For ScInO3 (R32), the biaxial strain in the (0001) plane giving a minimum direct gap of 2.82 eV within 0.02 eV is searched for, using PBE as implemented in VASP. The settings considered here are restricted to -1, 0, +1 and +2 %.

Starting at +2 %, the calculation gives 2.62 eV. The first calculation used the setting at one end of the range and gave a value below the target. The search was accordingly restricted to the remaining side, where 0 % yielded 2.99 eV. A straight line through the last two runs reaches the target at about +0.9 %. The nearest available setting, +1 %, gives 2.81 eV. The result is therefore sufficiently close to the target of 2.82 eV, and no further runs were needed.